Finding the strain along [100] under uniaxial stress at which HfTi3Si4 (Pm) reaches a given density

In this exercise, the strain along [100] under uniaxial stress is varied until the density of HfTi3Si4 (Pm) equals 5.89 g/cm³ within 0.01 g/cm³. The values are calculated with PET-OMat-S using UPET. Only the settings -4.5, -3, -1.5 and 0 % may be used for runs. Intermediate values are not accessible.

Starting at 0 %, we obtain 5.80 g/cm³. We know from physics that stretching a crystal usually lowers its density. With the present value too low, the appropriate next setting is -3 %, and the calculation there gives 5.89 g/cm³. This value is close enough to 5.89 g/cm³, and the search is complete after two runs.